Among 14 crystals that contain selenium, the aim is to find a crystal with a density of 6.4 g/cm³, within 0.2 g/cm³. The calculations use LDA in CP2K and treat one candidate at a time. The candidates are listed below together with their known mean atomic masses.

| candidate | structure | mean atomic mass (u) |
|---|---|---|
| Hg2TeSe | C2/m | 152 |
| ZnCdSeS | Amm2 | 72 |
| GeSe | I4/mmm | 76 |
| CdHg4Te4Se | R-3m | 150 |
| Sn4TeSe2S | Pmmm | 99 |
| Ga6In2TeSe7 | P3m1 | 83 |
| Mg3Zn5Te2Se6 | P1 | 71 |
| Cd5PbSe6 | P-3m1 | 104 |
| Mg4Se3S | Cm | 46 |
| Hg2Pb2Te3Se | Pm | 160 |
| ScAl2InSe6 | Cm | 69 |
| Zn2TeSe | I-42d | 84 |
| Mo3Se2S4 | Cm | 64 |
| Hg4SeS3 | Pmm2 | 122 |

Earlier results for crystals that contain selenium show that those with a higher mean atomic mass mostly have a higher density. This guides the choice of the next candidate. For the first candidate, Mo3Se2S4, the calculated density is 5.9 g/cm³. With the value too low, a candidate with a higher mean atomic mass follows. ZnCdSeS, whose mean atomic mass is 72 u, gives 6.1 g/cm³. A straight line through the last two results puts the target at a mean atomic mass of about 84 u. Of the candidates left, Zn2TeSe comes nearest (84 u), and it gives 5.7 g/cm³. For Zn2TeSe, the value moved away from the target. The mean atomic mass is evidently not the only factor, and the search continues. With the value too low, a candidate with a higher mean atomic mass follows. Sn4TeSe2S, whose mean atomic mass is 99 u, gives 6.3 g/cm³. The search ends here, as this crystal is the one that was looked for.